Search among 15 point defects in crystals that contain hafnium for a change in volume per atom of -0.64 %, within 0.07 %. Method: PBE+D3(BJ) in VASP, one candidate per run. For each candidate, the distance to the site's neighbours is already available from earlier calculations. Values are listed below.

```json
[
  {"candidate": "ZrHfSe3S3", "crystal structure": "Pm", "defect": "P-doped, cell of 32 atoms", "mean distance to neighbours (Å)": 2.740},
  {"candidate": "Hf2Sn3Se3S7", "crystal structure": "P3m1", "defect": "4.76% P", "mean distance to neighbours (Å)": 2.568},
  {"candidate": "ZrHf2TeSe5", "crystal structure": "P3m1", "defect": "Bi-doped, cell of 36 atoms", "mean distance to neighbours (Å)": 3.072},
  {"candidate": "ZrHfTeS3", "crystal structure": "P3m1", "defect": "8.33% As", "mean distance to neighbours (Å)": 2.676},
  {"candidate": "Hf3Se5S", "crystal structure": "P3m1", "defect": "20% As", "mean distance to neighbours (Å)": 2.726},
  {"candidate": "HfSn3Se6S2", "crystal structure": "P3m1", "defect": "As-doped, cell of 36 atoms", "mean distance to neighbours (Å)": 2.690},
  {"candidate": "HfTeSe", "crystal structure": "P3m1", "defect": "S-doped, cell of 27 atoms", "mean distance to neighbours (Å)": 2.529},
  {"candidate": "HfSn3SeS7", "crystal structure": "Pm", "defect": "In-doped, cell of 24 atoms", "mean distance to neighbours (Å)": 2.652},
  {"candidate": "ZrHf2Se3S3", "crystal structure": "P3m1", "defect": "Y-doped, cell of 36 atoms", "mean distance to neighbours (Å)": 2.720},
  {"candidate": "ZrHfSe2S2", "crystal structure": "Pm", "defect": "Sb-doped, cell of 24 atoms", "mean distance to neighbours (Å)": 2.914},
  {"candidate": "Hf3Se2S4", "crystal structure": "P-3m1", "defect": "As-doped, cell of 36 atoms", "mean distance to neighbours (Å)": 2.714},
  {"candidate": "HfSeS", "crystal structure": "P3m1", "defect": "Br-doped, cell of 27 atoms", "mean distance to neighbours (Å)": 2.784},
  {"candidate": "ZrHfSnSe6", "crystal structure": "P3m1", "defect": "As-doped, cell of 36 atoms", "mean distance to neighbours (Å)": 2.662},
  {"candidate": "Zr2HfSe6", "crystal structure": "C2/m", "defect": "Ta-doped, cell of 36 atoms", "mean distance to neighbours (Å)": 2.604},
  {"candidate": "HfTi4Se5S5", "crystal structure": "P3m1", "defect": "20% As", "mean distance to neighbours (Å)": 2.621}
]
```

Guide for the choice: in earlier results on point defects in crystals that contain hafnium, those with a larger distance to the site's neighbours mostly had a larger change in volume per atom.

1. Candidate 1, P-doped ZrHfSe3S3: change in volume per atom -0.40 %.
2. Too high. Next is As-doped Hf3Se2S4, with the smaller distance to the site's neighbours of 2.714 Å, giving -0.61 %.

This crystal is the one sought. Search complete.